### How to tune the in-plane stress of TiCrSiN (R3m) through the biaxial strain in the (0001) plane

We look for the biaxial strain in the (0001) plane at which TiCrSiN (R3m) has an in-plane stress of −3.59 GPa. A result within 0.50 GPa of this counts as a match. All runs use MACE-MPA-0 in MACE. Only the following settings are open to us for calculations: -2, -1, +1 and +2 %. Any answer must come from one of these.

The first run, at −2 %, gives −4.56 GPa. The value so far is too low. We know that more stretching needs more tensile stress, so the next setting should lie on the side this points to. We try +1 %, which gives 2.26 GPa.

Since the target is between what we found at −2 % and at +1 %, we next run at −1 %, which sits between these settings. The result is −2.29 GPa. Here no available setting gives the target. The neighbouring settings −2 % and −1 % give results on either side of −3.59 GPa, yet both fall outside the tolerance. The nearest result comes from −2 %, which gives −4.56 GPa. If we draw a straight line between the two results, it meets the target at about −1.6 %.

It helps to see all the runs side by side, so they are summarized below in the order in which they were done.

<table>
<tr><th>strain (%)</th><th>in-plane stress (GPa)</th></tr>
<tr><td>−2</td><td>−4.56</td></tr>
<tr><td>1</td><td>2.26</td></tr>
<tr><td>−1</td><td>−2.29</td></tr>
</table>